## Search over strain along [010] under uniaxial stress for a chosen volume per atom of Al8Sb4As3P (C2)

Which strain along [010] under uniaxial stress brings the volume per atom of Al8Sb4As3P (C2) to 25.676 Å³, give or take 0.010 Å³? The answer comes from PBEsol calculations in VASP. The data set covers -1.5, -0.75, 0, +0.75 and +1.5 % and no intermediate settings.

First, at 0 %: 25.546 Å³. It is known that stretching a crystal usually gives it more volume. With the current value too low, the next setting is +0.75 %, and it gives 25.615 Å³.

A linear estimate from the previous two runs gives about +1.41 %. Next comes +1.5 %, the nearest available setting, with 25.679 Å³. This is within the tolerance, so the search ends here.

For reference, the runs described above appear in the following table in the sequence in which they were performed.

\begin{tabular}{lr}
\hline
strain (\%) & volume per atom (Å³) \\
\hline
0 & 25.546 \\
0.75 & 25.615 \\
1.5 & 25.679 \\
\hline
\end{tabular}